# Adjusting pressure to reach a target minimum direct gap for GeSnO2 (Cmc2_1)

Using PBEsol in GPAW 26.7.0, I search for the pressure that gives GeSnO2 (Cmc2_1) a minimum direct gap of 1.80 eV, with a tolerance of 0.02 eV. Before these calculations, I relaxed the crystal structures with rev-vdW-DF2. Only the following settings can be used for a run: 0, 1.5, 3 and 4.5 GPa.

I start at 4.5 GPa, which gives 1.72 eV.

Because the first run, at the end of the range, gave a value that was too low, I could only move in one direction. I chose 3 GPa and obtained 1.80 eV.

The search is complete after two runs, as the result falls within the tolerance.